Finding the biaxial strain in the (001) plane that gives BaHf2PbO6 (P4/mmm) a chosen minimum direct gap

For BaHf2PbO6 (P4/mmm), we look for the biaxial strain in the (001) plane that gives a minimum direct gap of 3.728 eV within 0.010 eV. The minimum direct gap is calculated with PBE, using CP2K. The structures used here are not relaxed with the same method. They were relaxed earlier with LDA. Only the following settings can be used in a run: -3, -2, -1 and 0 %.

We start at 0 %. The result is 3.792 eV. The result of the first run, made at the edge of the range of settings, was above the target. This leaves settings on one side only. Of these, -1 % is run next, with the result 3.735 eV. The value is close enough to the target of 3.728 eV, so no further run is needed.